### Target volume per atom for In4Te2SeS (Fmm2) and the pressure that gets there

Aim: find the pressure at which In4Te2SeS (Fmm2) has a volume per atom of 24.9 Å³, within 0.2 Å³. The runs use PBEsol in GPAW 26.7.0. Only 0, 1, 2 and 4 GPa are on offer as run settings.

The first run, at 0 GPa, gives 28.1 Å³. Current result too high. Physically, pressure lowers the volume per atom. That points towards 1 GPa, which returns 26.8 Å³. By a linear estimate the target sits at about 2.5 GPa, so the next run is at the nearest available setting, 2 GPa. Result: 26.1 Å³. A straight line through the last two runs reaches the target at about 3.7 GPa. The nearest setting available is 4 GPa, which gives 24.8 Å³. That is near enough to 24.9 Å³. Search finished after four runs.